The task is to find the biaxial strain in the (001) plane that brings the density of CuPb2TeO6 (I4/m) to 8.96 g/cm³, within 0.01 g/cm³. Each run is a calculation with r2SCAN in VASP. The choice of setting is limited. A run can be made at -1, 0, +1 and +2 % only.

The first setting is 0 %. It gives 9.00 g/cm³.

The current value is too high. We recall that stretching a crystal usually lowers its density. This points to +2 % as the next setting, and the calculation gives 8.91 g/cm³.

A straight line through the two latest results suggests about +0.9 %. Since +1 % is the nearest setting, we run there. It gives 8.96 g/cm³.

The result is close enough to 8.96 g/cm³. The search is complete after three runs.

The table below lists all runs described above, in the order in which they were made.

| strain (%) | density (g/cm³) |
|---|---|
| 0 | 9.00 |
| 2 | 8.91 |
| 1 | 8.96 |